Problem: at which share of Al replaced by Ga does the density of AlInAs2 (P-4m2) reach 4.75 g/cm³, within 0.03 g/cm³? We answer this with calculations using PET-OMat-S in UPET. The calculations are limited to the settings 0, 25, 50, 75 and 100 %.

At 75 %, the calculation gives 5.05 g/cm³. The result is above the target. To learn which way the value moves, we run at 25 %. This gives 4.75 g/cm³. The result agrees with the target 4.75 g/cm³ within the tolerance. We stop after two runs.